At which biaxial strain in the (10-10) plane does the volume per atom of Li2WGeO6 (R-3) reach 10.18 Å³, within 0.03 Å³? We answer this with PBE calculations in VASP. Calculations can be done at 0, +1.2, +2.4 and +3.6 % only.

First run: 0 %, giving 9.83 Å³. The value so far is too low. Since stretching a crystal usually gives it more volume, the next setting is +2.4 %. It gives 10.16 Å³. That is close enough to 10.18 Å³. No further runs are needed.